I want the volume per atom of VWC2 (Pmm2) to come to 9.612 Å³, within 0.020 Å³, and I search for the biaxial strain in the (100) plane that achieves this with PET-MAD-S 1.6 calculations in UPET 0.3.1. You can choose among -2.25, -1.5, -0.75 and 0 %, since these are the settings at which runs can be done.

I start at 0 % and get 9.861 Å³. The value so far is too high. Since stretching a crystal usually gives it more volume, I know which side to search on, and I try −1.5 % next. It gives 9.606 Å³. The result lies within the tolerance, so I am done after two runs. An interpolation between the runs gives about −1.465 % for exactly 9.612 Å³.